## Target band gap in crystals that contain tin: candidate search

Among 12 crystals that contain tin, one with a band gap of 1.385 eV ± 0.100 eV is sought. Each candidate is calculated in turn, using G0W0@PBEsol in VASP. Structures: relaxed with PBE prior to these calculations. The table lists the mean atomic mass of each candidate, known beforehand.

| candidate | structure | mean atomic mass (u) |
|---|---|---|
| HfSnO4 | Cmmm | 60.20 |
| SnC | wurtzite | 65.36 |
| SnC7 | P-43m | 25.35 |
| GeSnO4 | P2_1/c | 42.56 |
| RbSnCl3 | cubic perovskite | 62.11 |
| Ba2TiSnO6 | P4mm | 53.72 |
| CdSi2SnO7 | C2 | 36.30 |
| MgSnO3 | cubic perovskite | 38.20 |
| CaSnO3 | cubic perovskite | 41.36 |
| SnC | zinc blende | 65.36 |
| CsSnBr3 | cubic perovskite | 98.27 |
| Si5SnC6 | R3 | 27.60 |

Among crystals that contain tin, a higher mean atomic mass mostly goes with a smaller band gap, according to earlier results. The search uses this.

First candidate: MgSnO3. Its band gap is 2.109 eV. Too high. Next is GeSnO4, with the higher mean atomic mass of 42.56 u, giving 1.333 eV. This crystal matches the target of 1.385 eV. The search ends after two runs.